PBE calculations in GPAW 26.7.0 are used to find the biaxial strain in the (11-20) plane at which Pd2TeSe (P-6m2) has a Fermi velocity of 4.877 ×10⁵ m/s, to within 0.006 ×10⁵ m/s. Runs are limited to -1, 0, +1 and +2 %.

Initial setting 0 % gives 4.980 ×10⁵ m/s.

The value is above the target, and the direction is not yet known. Second run at +1 % gives 4.935 ×10⁵ m/s.

Drawing a straight line through the last two results gives about +2.3 %. +2 % is the nearest setting and yields 4.876 ×10⁵ m/s.

This meets the target within the tolerance, and no further runs are needed.

The full set of runs follows, in order of execution.

| strain (%) | mean Fermi velocity (×10⁵ m/s) |
|---|---|
| 0 | 4.980 |
| 1 | 4.935 |
| 2 | 4.876 |